Goal: an effective hole mass of 0.466 mₑ, within 0.080 mₑ. Candidates: 11 crystals that contain sodium. Method: r2SCAN in VASP, one candidate per run. The geometries used here were relaxed with another method, PBEsol.

Earlier calculations provide the minimum direct gap. The table shows it for each candidate.

| candidate | structure | minimum direct gap (eV) |
|---|---|---|
| RbNaLi2O2 | Pmn2_1 | 2.105 |
| NaLaMg4As4 | P2/m | 1.221 |
| NaInW2O8 | P2 | 3.494 |
| Na2ZnPbO4 | C222_1 | 1.192 |
| NaAgCl2 | P4/mmm | 3.992 |
| NaLaMg4Sb4 | P2/m | 0.817 |
| Na2ZnSnO4 | C222_1 | 2.225 |
| KNa4AgSb2 | R-3m | 1.405 |
| Na2Mg2CS | P4mm | 1.349 |
| Na2ScInF6 | Fm-3m | 2.652 |
| NaLaMg4Bi4 | P2/m | 0.764 |

Earlier results for crystals that contain sodium help here. In these, the effective hole mass is mostly larger when the minimum direct gap is larger.

Start with NaLaMg4As4. The result is 0.321 mₑ.

That is too low. So a crystal with a larger minimum direct gap is next: KNa4AgSb2, with 1.405 eV. It gives 0.427 mₑ.

This crystal matches the target. The search ends.